This entry finds the biaxial strain in the (001) plane at which the minimum direct gap of MnPS3 (C2/m) reaches 1.02 eV, within 0.01 eV. Calculations with rev-vdW-DF2 in VASP supply each value. Runs are possible at -0.5, 0, +0.5 and +1 % only.

At 0 %, the first calculation gives 1.05 eV. That exceeds the target. To learn which way to go, a second run at +0.5 % follows and returns 1.07 eV. A straight line through the two latest results meets the target near −0.75 %. The closest available setting is −0.5 %, which gives 1.02 eV. The value falls within the tolerance of the target, which ends the search.